**Search over biaxial strain in the (001) plane for a target band gap in Cu2O (Pn-3m)**

The aim here is to find the biaxial strain in the (001) plane at which Cu2O (Pn-3m) has a band gap of 0.45 eV, within 0.01 eV. The band gap was calculated with PBEsol in GPAW. The setting can take only the values 0, +0.8, +1.6 and +2.4 %, and no other values were available for the calculations.

We started at +0.8 %, which gives 0.49 eV. The result is too high, but with only one point the direction of change is unknown. A second run at 0 % gives 0.53 eV.

The linear estimate based on the last two runs is about +1.60 %. At +1.6 %, the nearest setting available, the result is 0.45 eV. With this, the target of 0.45 eV is met within the tolerance, and the search is finished after three runs.